Calculations with PBE in VASP, performed for one candidate at a time, were used to find which of 8 crystals of space group R3m that contain arsenic has an effective electron mass of 0.09 mₑ, within 0.01 mₑ. As a starting point, the following table gives the minimum direct gap of each candidate from earlier calculations.

| candidate | minimum direct gap (eV) |
|---|---|
| Al2AsP | 2.11 |
| Al4InAs2P3 | 1.67 |
| Ga7As5P2 | 0.45 |
| Al5AsP4 | 2.27 |
| Al2SbAs | 0.36 |
| AlAuAsBr | 0.87 |
| Al5Sb3As2 | 0.47 |
| AlAsO3 | 4.52 |

In earlier results for crystals of space group R3m that contain arsenic, those with a larger minimum direct gap were mostly found to have a larger effective electron mass, and the candidates were selected accordingly. Starting with Al5AsP4, we obtain an effective electron mass of 0.33 mₑ. With the value above the target, we turned to AlAuAsBr, whose minimum direct gap is smaller at 0.87 eV, giving 0.16 mₑ. Next, Ga7As5P2 was chosen for its smaller minimum direct gap of 0.45 eV, since the previous value was too high. It yields 0.03 mₑ. Assuming a linear relation between the last two points, the target corresponds to a minimum direct gap of roughly 0.64 eV. Among the candidates left, Al5Sb3As2 is closest at 0.47 eV, and it yields 0.09 mₑ. Since its value matches the target of 0.09 mₑ within the tolerance, this crystal is the one that was looked for.